# Candidates among crystals that contain arsenic for a wanted minimum direct gap

Here is how I searched 14 crystals that contain arsenic for a minimum direct gap of 1.621 eV, within 0.060 eV. The runs used r2SCAN in VASP, one candidate at a time. Here is the formation energy of each candidate from earlier calculations.

| candidate | structure | formation energy (eV/atom) |
|---|---|---|
| In5As4P | I-4m2 | -0.3844 |
| Mg2AsBr | R3m | -0.9234 |
| Ca4As2O | I4/mmm | -1.9584 |
| In4SbAsP2 | I-42m | -0.3143 |
| In8AsP7 | Cm | -0.3716 |
| Ga3AlAs4 | Cm | -0.4895 |
| In4AsP3 | P-43m | -0.3716 |
| Zn2Sn2SbAsP2 | P1 | -0.2032 |
| Al3Sb2As | I-4m2 | -0.3483 |
| Mg4As2Te | P-6m2 | -0.6055 |
| Sr4As2O | I4/mmm | -1.8655 |
| SrMg2As2 | P-3m1 | -1.1664 |
| Mg3As2 | Pn-3m | -0.6209 |
| In6SbAs2P3 | P31m | -0.3239 |

Earlier results for crystals that contain arsenic show that those with a higher formation energy mostly have a smaller minimum direct gap. I used that to pick the next candidate. First up was In5As4P. The result was 0.251 eV. The result was below the target. So I went to a lower formation energy and chose Sr4As2O (-1.8655 eV/atom). That gave 1.613 eV. That matches 1.621 eV within the tolerance. This is the one. It took two runs.